The mean nearest-neighbour distance of ZnCdSi2O6 (Cm) should come to 1.836 Å, give or take 0.002 Å. We vary the biaxial strain in the (010) plane and compute the mean nearest-neighbour distance with PBEsol in VASP 6.6.1. Calculations exist for -1.5, -0.75, 0, +0.75 and +1.5 % and for no other settings.

First run: 0 %, giving 1.826 Å. So far the result is too low. We know that stretching a crystal usually moves its atoms apart. This points to +1.5 %, which gives 1.843 Å. A straight line through the last two points gives about +0.88 %. The nearest available setting is +0.75 %. It yields 1.835 Å. The result meets the tolerance. We stop here.